At which share of B replaced by Al does the maximum gap near the Fermi level of BaGeB2O6 (R-3) come to 4.10 eV, within 0.05 eV? We answer this with PBEsol calculations in the unnamed code. Runs are available at 0, 7.14, 12.5 and 25 % and at no other setting.

The first run, at 0 %, gives 4.25 eV. With the first run at an end setting already too high, the search continues in the one direction left open. It tries 7.14 % and obtains 4.11 eV. This is within the tolerance, so the search ends.